Our target is a longitudinal speed of sound of 3.29 km/s for SiGeSn (Cm), within 0.04 km/s. We vary the share of Sn replaced by Pb and calculate each setting with MACE-MPA-0 in MACE. We restrict the search to 25, 50, 75 and 100 %, since the setup allows runs at these settings only.

We start at 50 % and get 3.80 km/s.

We are above the target, but one result cannot show the direction. A second run at 100 % gives 3.31 km/s. This lies within the tolerance, and the search closes after two runs.